The task is to find, among 12 crystals of space group P3m1, one with a minimum optical phonon frequency of 134 cm⁻¹, to within 5 cm⁻¹. Each candidate needs its own PET-OMat-S calculation in UPET 0.3.1.

Earlier calculations give the bulk modulus for every candidate. We collect these values in the following table.

\begin{tabular}{lr}
\hline
candidate & bulk modulus (GPa) \\
\hline
Si3GeSn2 & 53.8 \\
ZrWSi & 142.7 \\
Si3C & 111.7 \\
CoCuSnBi & 81.2 \\
MgPbTeSe & 31.8 \\
GaInSb2 & 39.2 \\
GaIn5P6 & 59.8 \\
Ga2BSbAs2 & 68.0 \\
HfMo2CN2 & 279.0 \\
Si4GeC5 & 199.8 \\
Ta2CrMoN4 & 212.1 \\
TiMoN & 223.6 \\
\hline
\end{tabular}

Earlier results for crystals of space group P3m1 show that a higher bulk modulus mostly goes with a higher minimum optical phonon frequency. We use this to choose the next candidate.

You start with GaInSb2, which gives 32 cm⁻¹. Since the value falls short of the target, Si4GeC5 comes next, with a higher bulk modulus of 199.8 GPa. It gives 131 cm⁻¹. That matches the target of 134 cm⁻¹, and the search ends after two runs.